Search among crystals that contain sulfur for a crystal with a given band gap

The aim is to find, among 10 crystals that contain sulfur, a crystal whose band gap is within 0.070 eV of 0.384 eV. Each candidate is calculated in turn with r2SCAN in GPAW 26.7.0. The formation energy of each candidate, known from earlier calculations, is listed below.

```
candidate,structure,formation energy (eV/atom)
Cu2TeS,I-42d,-0.183
Pd4S,P-42_1c,-0.215
NbCu3Se2S2,Cmm2,-0.682
Cd5PbS6,Cm,-0.738
Cs2S3,Cmc2_1,-1.016
InTl3S4,I422,-0.297
TiNb2MoS8,Pm,-1.048
LiCu2SbS4,I-42m,-0.556
CdPbSeS,R3m,-0.631
CsK5S6,Amm2,-1.129
```

For crystals that contain sulfur, earlier results indicate that the band gap is mostly smaller where the formation energy is higher. This guides the choice. Cd5PbS6 comes first and gives 1.391 eV. Being too high, the result calls for a higher formation energy. InTl3S4, with -0.297 eV/atom, gives 0.417 eV. It is thus the crystal sought, identified after two runs.